We search 10 crystals of three elements for an elastic constant C11 of 182.39 GPa within 8.00 GPa. The elastic constant C11 of each candidate is calculated separately with PET-OMAD-S in UPET 0.3.1. Previous calculations give the mean nearest-neighbour distance of all candidates. They are shown in the following table.

```
candidate                  mean nearest-neighbour distance (Å)
Nb2SiC (P-6m2)                                           2.351
In2AsP (P-4m2)                                           2.576
NaLaS2 (R-3m)                                            2.902
HfWC2 (P4/mmm)                                           2.219
RbMgF3 (cubic perovskite)                                2.199
Na4MgCd (I422)                                           3.177
CaTiO3 (R-3)                                             1.957
LiAl2Pd (Heusler)                                        2.619
LiAg2Ge (Heusler)                                        2.726
TiTaAl2 (P4/mmm)                                         2.789
```

The choice of candidates is guided by earlier results for crystals of three elements. In these, the elastic constant C11 is mostly lower when the mean nearest-neighbour distance is larger.

The search starts with HfWC2, which gives 485.70 GPa. The value lies above the target. The next choice is Na4MgCd, with a larger mean nearest-neighbour distance of 3.177 Å. It gives 15.01 GPa. Drawing a straight line through the last two results gives a mean nearest-neighbour distance near 2.836 Å. TiTaAl2, with a mean nearest-neighbour distance of 2.789 Å, is the nearest candidate left and yields 253.20 GPa. A straight line through the last two results puts the target at a mean nearest-neighbour distance of about 2.904 Å. Of the remaining candidates, NaLaS2 comes nearest, with 2.902 Å. It gives 97.70 GPa. The search ended without a match after four runs. Based on the results so far and the search rule, the sought crystal should have a mean nearest-neighbour distance between 2.789 Å and 2.902 Å. None of the untried candidates falls in this range. The closest result was that of TiTaAl2, with 253.20 GPa.